## Finding the share of Sn replaced by Ti at which SnO2 (rutile) reaches a set volume per atom

Goal: a volume per atom of 12.1 Å³ for SnO2 (rutile), within 0.1 Å³, by adjusting the share of Sn replaced by Ti. All runs use MS-B86bl in VASP. Calculations can be run at 0, 25, 50, 75 and 100 %, but not at values in between or beyond these.

I start at 50 %, which gives 11.6 Å³. The value is below the target. With a single run I cannot tell which direction raises it, so I try 100 % next and get 10.7 Å³. From the last two runs, a linear estimate gives roughly 22 %. I use 25 %, as close as the settings allow, and get 12.0 Å³. This result is close enough to the target of 12.1 Å³, and I end the search after three runs.